Calculations with revPBE in SIESTA are used to find the share of Mg replaced by Cd that gives Mg5ZnO6 (C2/m) a lattice parameter c of 6.678 Å, with a tolerance of 0.020 Å. Runs are available at 0, 40, 60, 80 and 100 % and at no intermediate or further settings.

The run at 0 % is the first and gives 6.104 Å. The first run used a setting at one end of the available range, and the result was too low. Only settings on one side are therefore left, and 60 % was run next. It gave 6.510 Å. A linear estimate from the last two results gives about 85 %. The closest setting that can be used is 80 %, and it gives 6.635 Å. The last step did not go far enough, although the direction was correct. The run at 100 % gives 6.728 Å. The target of 6.678 Å lies between the results for 80 % and 100 %, which are neighbouring settings, but neither result is within the tolerance. The closest is 80 %, with 6.635 Å. A straight line between the two results reaches the target at about 89 %.